This search runs through 10 sheets that contain titanium one at a time, calculating the maximum atomic spin moment with PBE+D3(BJ) in VASP, until one gives 0.549 μB within 0.030 μB.

From earlier calculations, the mean nearest-neighbour distance is known for each candidate. The values are:

```
candidate,form,mean nearest-neighbour distance (Å)
TiVS4,2 layers,2.36
TiIrBr6,single layer,2.52
TiBr3,2 layers,2.54
Ti2Br3Cl3,2 layers,2.45
TiVTe4,2 layers,2.71
TiVTe2Se2,single layer,2.57
TiNiCl6,2 layers,2.35
TiCl3,2 layers,2.41
TiRhCl6,2 layers,2.34
TiPS3,2 layers,2.14
```

Previous results on sheets that contain titanium indicate that the maximum atomic spin moment is mostly larger when the mean nearest-neighbour distance is larger. This trend directs the search.

1. Run 1: Ti2Br3Cl3, with a maximum atomic spin moment of 0.860 μB.
2. This is too high, so the next candidate has a smaller mean nearest-neighbour distance: TiNiCl6, with 2.35 Å. It gives 1.419 μB.
3. Contrary to the rule of thumb, TiNiCl6 lies further from the target. Factors other than the mean nearest-neighbour distance play a part. The search goes on. Since the value is above the target, the search moves to a smaller mean nearest-neighbour distance. TiPS3, at 2.14 Å, yields 0.533 μB.

The crystal meets the criterion, so no further candidate is needed. Total: three runs.